This search asks at which biaxial strain in the (0001) plane InCuO2 (P6_3/mmc) reaches a volume per atom of 14.64 Å³, within 0.05 Å³. VASP with PBE supplies the values. The available runs use 0, +1.2, +2.4 and +3.6 %, and nothing lies in between.

At 0 %, the first calculation yields 14.28 Å³. The current result is too low. Since stretching a crystal usually gives it more volume, the next run moves to +1.2 %, which gives 14.51 Å³.

A linear estimate from the last two runs puts the target near +1.9 %. We run the nearest available setting, +2.4 %, and obtain 14.75 Å³. The target of 14.64 Å³ lies between the results for +1.2 % and +2.4 %, two neighbouring settings, but neither result falls within the tolerance. The closest is +2.4 %, with 14.75 Å³. A straight line between the two results reaches the target at about +1.9 %.